Which of 13 films that contain tantalum has a surface energy of 2.4 J/m² within 0.1 J/m²? To answer this, the surface energy was calculated candidate by candidate using PBE in CP2K 2026.2.

Earlier calculations give the following values of the mean nearest-neighbour distance for the candidates.

<table>
<tr><th>candidate</th><th>crystal structure</th><th>film</th><th>mean nearest-neighbour distance (Å)</th></tr>
<tr><td>TaAlO4(110)</td><td>C2/m</td><td>3.6 Å</td><td>1.8467</td></tr>
<tr><td>CaTa2O6(100)</td><td>P4_2/mnm</td><td>4.9 Å</td><td>1.9075</td></tr>
<tr><td>YTaO4(010)</td><td>P2_1/c</td><td>7.4 Å</td><td>1.9624</td></tr>
<tr><td>Ta2O5(010)</td><td>Pmmn</td><td>19.5 Å</td><td>1.8988</td></tr>
<tr><td>TaBiO4(110)</td><td>I4_1/amd</td><td>10.5 Å</td><td>1.9281</td></tr>
<tr><td>TaSiGe(0001)</td><td>P3_212</td><td>11.1 Å</td><td>2.5929</td></tr>
<tr><td>LuTaO4(001)</td><td>P2/c</td><td>7.9 Å</td><td>1.9346</td></tr>
<tr><td>TaV(100)</td><td>Cmmm</td><td>6.4 Å</td><td>2.6130</td></tr>
<tr><td>Ta3B4(010)</td><td>Immm</td><td>8.2 Å</td><td>2.0337</td></tr>
<tr><td>HfTaO4(11-20)</td><td>R-3m</td><td>5.3 Å</td><td>2.0625</td></tr>
<tr><td>TiTa2C3(001)</td><td>Immm</td><td>9.4 Å</td><td>2.1548</td></tr>
<tr><td>TaNbMo2(110)</td><td>Heusler</td><td>4.5 Å</td><td>2.6531</td></tr>
<tr><td>TaNbC2(110)</td><td>P4/mmm</td><td>4.4 Å</td><td>2.1363</td></tr>
</table>

For films that contain tantalum, earlier results indicate that the surface energy tends to be higher when the mean nearest-neighbour distance is larger. This was used to select the next candidate. Starting with CaTa2O6(100), the surface energy comes out as 0.7 J/m². The value lies below the target. TaSiGe(0001), whose mean nearest-neighbour distance is larger at 2.5929 Å, was calculated next and gives 2.0 J/m². The result is too low. The next candidate, TaNbMo2(110), has a larger mean nearest-neighbour distance (2.6531 Å) and gives 2.7 J/m². Linear estimate: a mean nearest-neighbour distance of about 2.6273 Å. Nearest remaining candidate: TaV(100), with 2.6130 Å. Result: 2.6 J/m². The search was stopped after four runs. According to the results so far and the rule used to select candidates, the sought crystal should have a mean nearest-neighbour distance in the range 2.5929 Å to 2.6130 Å. No untried candidate lies in this range, and the closest value obtained was 2.6 J/m², for TaV(100).